**Thickness of a film with (11-20) faces as a control on the ionisation energy of ZnCdSe2 (P3m1)**

Which thickness of a film with (11-20) faces gives ZnCdSe2 (P3m1) an ionisation energy of 5.72 eV, within 0.01 eV? We answer this with PBEsol+D3(BJ) calculations in GPAW 26.7.0. Before these calculations, we relax the crystal structures with r2SCAN. The answer has to come from a fixed set of settings, because runs are possible only at 6.2, 8.2, 10.3 and 12.4 Å.

The first run, at 8.2 Å, gives 5.84 eV.

Too high. With only one run we lack a direction, so we calculate at 10.3 Å and find 5.73 eV. That meets the target: at 10.3 Å the value is 5.73 eV.